### A screen of crystals of space group P2_1/m for a chosen transverse speed of sound

The task was to find a crystal with a transverse speed of sound of 1.71 km/s, within 0.04 km/s, among 12 crystals of space group P2_1/m. Calculations used PET-MAD-S 1.6 in UPET 0.3.1, one crystal after another. We started from earlier results. The table gives the volume per atom for each candidate.

```
candidate  volume per atom (Å³)
PdPtSi2                    15.0
Hf2SiSn                    19.7
Al2CuAu                    15.6
Ba2ZnAsN                   26.0
SiSn2N4                    14.5
BaSeO3                     17.4
CdSb2                      28.4
HfTiGe2                    17.2
In6Se7                     26.3
Ba2HI2F                    29.1
SrAgBiSe3                  27.6
SrSeO3                     15.3
```

The choice followed earlier results for crystals of space group P2_1/m. In these, the transverse speed of sound was mostly lower where the volume per atom was larger. SrSeO3 was calculated first. The transverse speed of sound was 2.50 km/s. Above the target. A crystal with a larger volume per atom was needed. We took In6Se7 (26.3 Å³), which gave 1.78 km/s. Fitting a straight line to the last two results gave a volume per atom of about 27.4 Å³. The next run was on SrAgBiSe3, with 27.6 Å³. The value was 1.75 km/s. This crystal met the target of 1.71 km/s. The search ended.